Question: at which pressure does TiSiO4 (P2/c) reach a volume per atom of 9.951 Å³, to within 0.030 Å³? The answer comes from MS2 calculations run in VASP. Runs exist for 0, 4, 8 and 16 GPa and for no other settings.

We start at 4 GPa, which gives 9.774 Å³. So far the result is too low. We know that pressure lowers the volume per atom, so the search moves to 0 GPa. That run gives 9.944 Å³. This is close enough to the target of 9.951 Å³, and the search ends after two runs.